Target: a volume per atom of 12.52 Å³ for CoNi3Si2Ge2 (Pm), with a tolerance of 0.01 Å³. We vary the biaxial strain in the (001) plane and calculate each case with PBEsol in the unnamed code. Only 0, +0.5, +1 and +1.5 % are possible settings for a run here.

The first calculation is at 0 %, and it gives 12.33 Å³. The current value is too low, and stretching a crystal usually gives it more volume. So the next run uses +1 %. The result is 12.46 Å³. A straight line through the last two runs reaches the target at about +1.46 %. The nearest available setting is +1.5 %, and it gives 12.52 Å³. That is within the tolerance, so the search stops here.